**Finding the number of layers that gives SnS2 (P6_3mc) a set minimum direct gap**

Target: a minimum direct gap of 1.59 eV for SnS2 (P6_3mc), within 0.02 eV. Calculations with PBE+D3(BJ) in GPAW 26.7.0 search over number of layers. The search is limited to runs at 1, 2, 3 and 5 layers.

Run one: 2 layers, with 1.69 eV.
One run cannot tell which way lowers the value. A run at 3 layers gives 1.60 eV.
That is close enough to 1.59 eV, within tolerance, so no further run is made.